Using MACE-MPA-0 in MACE, I vary the strain along [110] under uniaxial stress until the transverse strain of Lu2Si2O7 (Fd-3m) is −0.30 % to within 0.03 %. My runs have to be done at one of -1, -0.5, +0.5 and +1 %.

First setting tried: −1 %. Result: 0.29 %. Result is too high. From physics, a crystal that is stretched in one direction usually shrinks across it. Next I ran −0.5 %, and it gave 0.15 %. The last two runs, joined by a straight line, point to about +1.11 %. The closest I can take is +1 %, which gives −0.28 %. Close enough to −0.30 %. Search done.